The task is to find which of 14 crystals of space group P1 reaches a band gap of 4.59 eV ±0.10 eV. Candidates are run one by one with PBEsol in VASP.

Known mean atomic mass of each candidate:

| candidate | mean atomic mass (u) |
|---|---|
| MgZnBe5CdTe8 | 79.25 |
| LaB2Sb3 | 87.64 |
| SiGe3 | 61.49 |
| Si3Ge5 | 55.93 |
| AlGa3P4 | 45.01 |
| AlGaInBAs4 | 65.25 |
| Zr5Au7Sn4 | 144.36 |
| ScAl3N4 | 22.74 |
| Hf8Si13 | 85.38 |
| TiSi16 | 29.25 |
| Mg7ZnS8 | 30.75 |
| Ge | 72.63 |
| MgO | 20.15 |
| Zn4Si4As7F | 57.33 |

The choice uses a trend from earlier results for crystals of space group P1: where the mean atomic mass is higher, the band gap is mostly smaller. Starting with TiSi16: 0.00 eV. Too low. A lower mean atomic mass should help, so the next candidate is MgO, with a mean atomic mass of 20.15 u. It gives 4.53 eV. So this one matches 4.59 eV, and the search ends here.